We look for a density of 4.658 g/cm³, within 0.500 g/cm³, among 11 crystals of two elements, calculating one candidate at a time with PBE in VASP. Each candidate's mean atomic mass is already available:

<table>
<tr><th>candidate</th><th>structure</th><th>mean atomic mass (u)</th></tr>
<tr><td>NbRe2</td><td>I4/mmm</td><td>155.11</td></tr>
<tr><td>Ta4Si3</td><td>R3m</td><td>115.44</td></tr>
<tr><td>Au5Mo</td><td>P-3m1</td><td>180.13</td></tr>
<tr><td>Cu2Rh</td><td>I4/mmm</td><td>76.67</td></tr>
<tr><td>SiPb3</td><td>P6_3mc</td><td>162.42</td></tr>
<tr><td>NiSi2</td><td>I4/mmm</td><td>38.29</td></tr>
<tr><td>La2O3</td><td>P6/mmm</td><td>65.16</td></tr>
<tr><td>Si3Ge2</td><td>R-3m</td><td>45.90</td></tr>
<tr><td>WS3</td><td>P2_1/c</td><td>70.00</td></tr>
<tr><td>InAg2</td><td>Cm</td><td>110.19</td></tr>
<tr><td>NaBr</td><td>CsCl type</td><td>51.45</td></tr>
</table>

Earlier results show a rule for crystals of two elements: if the mean atomic mass is higher, the density is mostly higher too. The choice follows this rule.

Starting with NbRe2, we get a density of 16.163 g/cm³.

Too high. We pick a crystal with a lower mean atomic mass, NiSi2 (38.29 u), and get 4.946 g/cm³.

That is close enough to the target of 4.658 g/cm³, so this crystal is the answer.